Calculations with PET-OMat-S in UPET were made one candidate at a time to find which of 10 crystals that contain phosphorus had a Debye temperature of 361.0 K, with a tolerance of 7.0 K. Values of the volume per atom, known for each candidate from earlier work, are given in the table below.

```
candidate          volume per atom (Å³)
ZrCo3P2 (P6/mmm)                  12.49
Ga2In2AsP3 (Amm2)                 24.30
LiBePS4 (I-4)                     19.49
GaIn2P3 (Cmc2_1)                  24.41
WP (I4_1md)                       14.68
Pd2Sb2PBr (P2_1)                  21.69
CdSnP2 (P3m1)                     26.59
Sc2BiP (R-3m)                     22.59
Ga6As3PN2 (P1)                    18.42
MgCdPCl (Pmm2)                    27.39
```

The selection was guided by earlier results for crystals that contain phosphorus, in which the Debye temperature was mostly lower where the volume per atom was larger.

For Ga6As3PN2, the first candidate, the Debye temperature was 395.8 K. The result exceeded the target, and a candidate with a larger volume per atom was chosen, LiBePS4 at 19.49 Å³. This gave 382.8 K. A linear estimate from the last two results placed the target near a volume per atom of 21.28 Å³. The closest remaining candidate was Pd2Sb2PBr, with 21.69 Å³, which gave 219.4 K. The search ended without a match. Taken together with the rule that had guided it, the results indicated that the desired crystal would have its volume per atom between 19.49 Å³ and 21.69 Å³, yet none of the candidates still untried fell within that range. The nearest value obtained was that of LiBePS4, at 382.8 K.